Using tblite with GFN1-xTB, we locate the biaxial strain in the (001) plane at which BP (zinc blende) reaches a band gap of 1.750 eV to within 0.030 eV. The available settings are limited to 0, +0.8, +1.6 and +2.4 %.

The first run, at 0 %, gives 2.084 eV. The result at the extreme setting exceeds the target, which leaves settings on a single side. Of these, +1.6 % is the next to run, and it returns 1.823 eV. From a straight line through the two most recent runs, the target lies at roughly +2.05 %. At +2.4 %, the closest available setting, we find 1.698 eV. The search ends without a match. The neighbouring settings +1.6 % and +2.4 % bracket the target of 1.750 eV, yet both results lie outside the tolerance. +2.4 % comes closest, at 1.698 eV, and a straight line between the two results crosses the target near +2.07 %.